Using bond-order in LAMMPS, we seek the pressure for which the volume per atom of Cd3Te2Se (I-4m2) comes to 30.6 Å³, allowing a tolerance of 0.2 Å³. Because the runs could be performed only at 0, 1.5, 3 and 4.5 GPa, the search for the wanted value is restricted to these settings.

The search opens with a run at 0 GPa, which gives 31.7 Å³.

The value so far was too high. Because pressure lowers the volume per atom, the next run used 1.5 GPa, which gave 30.7 Å³. This lies within the tolerance, so the search ends here.